The target is a volume per atom of 17.08 Å³ for Nb3Pt (Pm-3n), within 0.04 Å³. I varied the biaxial strain in the (001) plane and calculated each setting with PBEsol in GPAW 26.7.0. Any run would have to use one of -1, 0, +1 and +2 %.

At 0 %, the first result is 16.83 Å³.

Right now the value is too low. Since stretching a crystal usually gives it more volume, I moved to +1 %. The value there is 17.07 Å³. This is close enough to 17.08 Å³. The search ends after two runs.